**Search over strain along [001] under uniaxial stress for a set mean nearest-neighbour distance of MoGe2 (Pnma)**

At what strain along [001] under uniaxial stress does the mean nearest-neighbour distance of MoGe2 (Pnma) reach 2.6226 Å, within 0.0010 Å? To be settled by PBE calculations in VASP 6.6.1. We are restricted to 0, +1, +2 and +3 %. Any other setting cannot be run.

First run at 0 %: 2.6084 Å. The result is too low, and stretching a crystal usually moves its atoms apart. Moved to +1 % accordingly, which gives 2.6151 Å. A straight line through the last two runs reaches the target at about +2.1 %. Nearest available setting is +2 %, which gives 2.6221 Å. That meets the target of 2.6226 Å within tolerance. No further runs needed.